We search 13 crystals that contain thallium for an effective hole mass of 1.59 mₑ, within 0.05 mₑ. Each candidate is calculated in turn with PBEsol in Quantum ESPRESSO.

Earlier calculations give the band gap for each candidate. These values are listed below.

| candidate | structure | band gap (eV) |
|---|---|---|
| Li2TlBiCl6 | Fm-3m | 1.42 |
| CsScTl2F6 | I4/m | 4.00 |
| Tl3AsSeS2 | Cm | 0.73 |
| Ga2Tl2SeS3 | Pma2 | 0.42 |
| ScAlTl2F8 | I4/mmm | 4.27 |
| YTlTeS | C2/m | 1.29 |
| KTlI2 | P-3m1 | 2.79 |
| CaTlBr3 | cubic perovskite | 3.19 |
| CsTlCl3 | Fm-3m | 0.70 |
| Na4TlBrCl4 | R-3m | 3.40 |
| TlBr | CsCl type | 1.58 |
| YTlBr4 | Cmmm | 2.76 |
| TlI | rock salt | 1.75 |

For crystals that contain thallium, a larger band gap mostly goes with a larger effective hole mass. The choice of candidate follows this.

Na4TlBrCl4 is calculated first. The effective hole mass is 4.15 mₑ.

The result exceeds the target. We move to Ga2Tl2SeS3, with a smaller band gap of 0.42 eV, and get 0.56 mₑ.

A straight line through the last two results puts the target at a band gap of about 1.27 eV. Of those left, YTlTeS is nearest, with 1.29 eV. It gives 0.36 mₑ.

The result for YTlTeS moved away from the target, against the rule of thumb. The band gap is not all that counts. The search continues. To bring the value up, a crystal with a larger band gap is chosen. This is KTlI2 (2.79 eV), which gives 1.07 mₑ.

The value is below the target, so we pick a larger band gap. CaTlBr3 has 3.19 eV and gives 1.61 mₑ.

That is within the tolerance, so this crystal is the one sought. The search took five runs.